Target: a density of 5.731 g/cm³ for BaSe (rock salt), within 0.040 g/cm³, reached by adjusting the pressure. Each run is a PBEsol calculation in CP2K. The available settings are limited to 0, 2, 4 and 8 GPa.

The first run is made at 0 GPa. Result: 4.940 g/cm³. The value so far is too low. Since pressure raises the density, 2 GPa was run next. It gave 5.177 g/cm³.

A straight line through the last two runs reaches the target at about 6.7 GPa. The nearest available setting, 8 GPa, gives 5.732 g/cm³. This is close enough to the target. The search was completed in three runs.

The table below lists the runs described above, in the sequence in which they were performed.

```json
[
  {"pressure (GPa)": 0, "density (g/cm³)": 4.940},
  {"pressure (GPa)": 2, "density (g/cm³)": 5.177},
  {"pressure (GPa)": 8, "density (g/cm³)": 5.732}
]
```